The aim is to find the thickness of a film with (110) faces at which GaN (zinc blende) has a minimum direct gap of 1.744 eV (within 0.002 eV), using PBEsol+D3(BJ) calculations carried out with GPAW 26.7.0. Structural relaxation had been carried out separately with PBEsol, prior to the calculations reported here. Runs are restricted to 6.4, 7.9, 9.5 and 11.1 Å.

At 7.9 Å, the initial value is 1.749 eV. Because the value is too high and one point alone gives no direction, the next run is placed at 6.4 Å. It yields 1.860 eV.

The last step went the wrong way, so the next run is at 9.5 Å, on the other side, and gives 1.744 eV. This lies within the tolerance, so the search ends here.